Identifying a crystal with the target ionisation energy among sheets that contain hafnium

The aim is to find, among 11 sheets that contain hafnium, a crystal whose ionisation energy is within 0.10 eV of 7.99 eV. Each candidate is calculated in turn with PBEsol in VASP. The table lists the mean nearest-neighbour distance of each candidate from previous calculations.

```
candidate,mean nearest-neighbour distance (Å)
HfPtSe4,2.5541
ZrHfSnSeS5,2.5315
ZrHf2Se4S2,2.5812
Hf2SnO6,2.0791
Hf2SnS6,2.5082
Hf2SnSe6,2.6372
Zr2Hf4Se7S5,2.5722
HfBr2,2.7188
Zr2HfSnO8,2.0926
HfPtS4,2.4263
HfTe2I2,2.8274
```

The choice uses the trend found earlier for sheets that contain hafnium: a larger mean nearest-neighbour distance mostly comes with a lower ionisation energy.

First, ZrHf2Se4S2 is calculated, giving 5.63 eV.

This is too low, so a crystal with a smaller mean nearest-neighbour distance follows: Hf2SnO6 (2.0791 Å), which gives 8.07 eV.

This crystal matches the target of 7.99 eV within tolerance and is the one sought, found after two runs.